We asked at which biaxial strain in the (0001) plane the mean nearest-neighbour distance of LiCrPBr (P3m1) reaches 2.5357 Å, to within 0.0020 Å, and answered this with PBEsol calculations in VASP. Runs could be performed only at 0, +1.5, +3 and +4.5 %.

We started at 0 %, which gives 2.5058 Å. Our value is too low. We know that stretching a crystal usually moves its atoms apart, so the next setting to try is +3 %, and it yields 2.5368 Å. The result falls within the tolerance, which completes the search after two runs.